### Selecting among crystals of four elements by shear modulus

Which of 10 crystals of four elements has a shear modulus of 21.1 GPa, within 3.0 GPa? We answer this by calculating the shear modulus of one candidate after another with SevenNet-0 in SevenNet. Earlier calculations give the volume per atom for every candidate, as listed in the following table.

| candidate | structure | volume per atom (Å³) |
|---|---|---|
| Al2Ga4Sb3P3 | P-4m2 | 24.845 |
| HfZn2SiO6 | P2_1/c | 10.001 |
| TaNbAsP | Pm | 17.009 |
| Mg2Ge2As3P | C2 | 24.724 |
| Zr3Co3SiGe2 | P-6 | 15.432 |
| Ca2Eu2As2O | I4/mmm | 24.043 |
| TiSnPb2O6 | P4mm | 14.916 |
| Y2ScAlN4 | R-3m | 12.379 |
| La3TiAl2O9 | Cmmm | 11.548 |
| Ta2IrRuO8 | Cmmm | 11.481 |

Among crystals of four elements, a larger volume per atom mostly goes with a lower shear modulus, according to earlier results. The search uses this trend. For Y2ScAlN4, the first candidate, the shear modulus comes out as 84.2 GPa. Since the result exceeds the target, the next candidate has a larger volume per atom. This is Al2Ga4Sb3P3 (24.845 Å³), which gives 20.8 GPa. It is the crystal that was looked for, and the search ends here.